At what biaxial strain in the (0001) plane does the band gap of TiSiC2 (R3m) come to 1.719 eV, within a tolerance of 0.006 eV? Calculations with G0W0@PBE in VASP are used to find out. Structural relaxation was done separately, with PBEsol, prior to the calculations reported here. Calculations for this entry are available only at -0.75, 0, +0.75 and +1.5 %.

The first run, at +0.75 %, gives 1.809 eV. That is above the target, but one run alone does not reveal the direction to take. A second run at -0.75 % yields 1.719 eV. With this the result falls inside the tolerance, so no further runs are needed.